### Which thickness of a film with (11-20) faces gives the target surface energy for Ca2PI (R-3m)

I wanted to find the thickness of a film with (11-20) faces at which Ca2PI (R-3m) had a surface energy of 0.673 J/m², to within 0.004 J/m², and ran PBE calculations in Quantum ESPRESSO to find it. Only the settings 4.3, 8.6, 12.9 and 17.2 Å were available for runs, so I could not check anything in between.

At 17.2 Å, the first result was 0.685 J/m².

The result from the first run, made at an end setting, was too high. Because no setting existed past that end, the search could only continue in one direction, and 12.9 Å gave 0.683 J/m².

Still not far enough, though the direction was right, so I continued to 8.6 Å. That gave 0.672 J/m².

The result was within the tolerance, which ended the search after three runs.

Here are all the runs described above, in the order I ran them:

| thickness (Å) | surface energy (J/m²) |
|---|---|
| 17.2 | 0.685 |
| 12.9 | 0.683 |
| 8.6 | 0.672 |